Goal: an in-plane Young's modulus of 109.92 N/m, within 3.00 N/m, among 14 single layers. Method GFN1-xTB, program tblite 0.8.0, one crystal per run. Earlier calculations give the following mean nearest-neighbour distance for the candidates.

```
candidate  mean nearest-neighbour distance (Å)
NbMoS4                                    2.44
Mo3Se2S4                                  2.48
WS2                                       2.42
Nb2SeS3                                   2.45
B6PN5                                     1.48
NbWS4                                     2.42
NbSeS                                     2.47
Mo2Se3S                                   2.51
Nb2Se3S                                   2.49
SiC                                       1.84
MoSeS                                     2.50
Si3GeC4                                   1.84
Si7C                                      2.07
W2SeS3                                    2.43
```

Among single layers, those with a larger mean nearest-neighbour distance have mostly had a lower in-plane Young's modulus in earlier results, so the search uses mean nearest-neighbour distance as a guide. Began with Mo3Se2S4, which gives 77.81 N/m. Below target, so smaller mean nearest-neighbour distance next: WS2, mean nearest-neighbour distance 2.42 Å, gives 112.66 N/m. This is the crystal sought. Search closed.